# Search among crystals of two elements for a given band gap

Which of 15 crystals of two elements has a band gap of 1.12 eV, within 0.08 eV? We calculate the band gap for one candidate at a time with sX-LDA in VASP. For all candidates, the mean atomic mass is known in advance:

```
candidate  structure  mean atomic mass (u)
Y2Se3          P-3m1                  82.9
AlS         P6_3/mmc                  29.5
AgAu       CsCl type                 152.4
SnS2       CdI2 type                  60.9
PtS2          P6_3mc                  86.4
PtS2       CdI2 type                  86.4
Y2O3           P-3m1                  45.2
GaS         P6_3/mmc                  50.9
ZrS2       CdI2 type                  51.8
Nb3Pt          Pm-3n                 118.4
SnS2          P6_3mc                  60.9
AlAs       NiAs type                  51.0
InS         P6_3/mmc                  73.4
Hf3Pt          Pm-3n                 182.6
AlSb       NiAs type                  74.4
```

The choice follows a trend seen in earlier results for crystals of two elements. When the mean atomic mass is higher, the band gap is mostly smaller.

First candidate: GaS. Result: 1.88 eV.

Too high. We pick a candidate with a higher mean atomic mass, InS (73.4 u). The result is 1.13 eV.

This crystal meets the target of 1.12 eV. The search ends here.